For ReWMo2Se8 (Pmm2), find the biaxial strain in the (010) plane at which the mean nearest-neighbour distance comes to 2.523 Å within 0.001 Å. Each run is a calculation with PBE+D3(BJ) in GPAW 26.7.0. At settings other than -2, -1, 0, +1 and +2 %, no runs are possible.

At 0 %, the first run gives 2.519 Å. So far the result is too low, and stretching a crystal usually moves its atoms apart. This points to +2 % as the next setting. It gives 2.527 Å.

By a linear estimate from the last two runs, the target lies near +1.0 %. The closest setting available, +1 %, gives 2.523 Å. That result is close enough to the target of 2.523 Å, and the search stops after three runs.